We have 13 films that contain tin and want the one whose surface energy is 0.937 J/m², give or take 0.070 J/m². Each candidate is calculated separately with PET-OMat-S in UPET. Here are the mean nearest-neighbour distances of the candidates, taken from calculations done before:

| candidate | crystal structure | film | mean nearest-neighbour distance (Å) |
|---|---|---|---|
| IrSn4(001) | Ccce | 12.6 Å | 2.70 |
| HfTiNi2Sn2(110) | Pmn2_1 | 11.5 Å | 2.53 |
| Li2Sn5(100) | P4/mbm | 15.2 Å | 3.01 |
| GeSnTeS(010) | Cm | 8.4 Å | 2.60 |
| LiPd2Sn(110) | Heusler | 6.6 Å | 2.66 |
| Si2GeSnC2(100) | Imm2 | 9.3 Å | 2.04 |
| Si2SnO6(001) | C2/c | 10.2 Å | 1.69 |
| VSnO4(100) | Cmmm | 13.0 Å | 1.93 |
| CoCuSn2(10-10) | P-3m1 | 6.9 Å | 2.54 |
| SnPbSe2(11-20) | R-3m | 8.5 Å | 2.82 |
| SiSnC2(110) | I-42d | 5.0 Å | 1.84 |
| CdSnAs2(110) | I-42d | 4.3 Å | 2.60 |
| Sn2TeSe(11-20) | R-3m | 8.7 Å | 2.86 |

What helps in picking candidates is that, for films that contain tin, earlier results mostly pair a larger mean nearest-neighbour distance with a lower surface energy. The calculation for LiPd2Sn(110), the first candidate, gives 0.825 J/m². To bring the value up, the next candidate needs a smaller mean nearest-neighbour distance. That is GeSnTeS(010), with 2.60 Å, which gives 0.212 J/m². That goes against the rule of thumb: GeSnTeS(010) is further from the target, so the mean nearest-neighbour distance alone doesn't decide it. We are below the target, so I chose Si2GeSnC2(100), which has a smaller mean nearest-neighbour distance (2.04 Å). The calculation gives 1.445 J/m². We are above the target, so I chose HfTiNi2Sn2(110), which has a larger mean nearest-neighbour distance (2.53 Å). The calculation gives 1.925 J/m². With HfTiNi2Sn2(110) the value went the wrong way, which shows that the mean nearest-neighbour distance is not the only factor. We are above the target, so I chose CoCuSn2(10-10), which has a larger mean nearest-neighbour distance (2.54 Å). The calculation gives 0.927 J/m². So this crystal is the one, found after five runs.